## Searching crystals that contain tin for a given effective hole mass

Among 12 crystals that contain tin, I look for one with an effective hole mass of 0.660 mₑ, allowing 0.040 mₑ either way. Each candidate is calculated separately with PBE+D3(BJ) in the unnamed plane-wave code.

Earlier calculations give the band gap of each candidate, listed in the table below.

| candidate | structure | band gap (eV) |
|---|---|---|
| MgSn3O4 | Cm | 1.176 |
| Hf2Sn2Se7S | Cm | 0.544 |
| Sn5Se3S7 | P3m1 | 0.439 |
| PtSnS4 | P-3m1 | 0.573 |
| Sn3Se2S4 | P-1 | 0.854 |
| Ge3SnS8 | I-42m | 0.938 |
| ZnCdSn2O4 | P4/nmm | 1.013 |
| Hf2Sn2Se3S5 | Cm | 0.770 |
| ZnSnO2 | Imma | 1.341 |
| GeSnF8 | C2/m | 3.433 |
| Sn4Se3S5 | Pm | 0.747 |
| TiSi4Sn3S16 | I-4m2 | 0.506 |

I choose the next candidate using a trend from earlier results: in crystals that contain tin, a larger band gap mostly comes with a larger effective hole mass.

I start with Sn5Se3S7, whose effective hole mass comes out as 0.567 mₑ.

That is too low, so I turn to a crystal with a larger band gap: Hf2Sn2Se7S, whose band gap is 0.544 eV. It gives 0.652 mₑ.

So this is the crystal the search was after, and I stop here.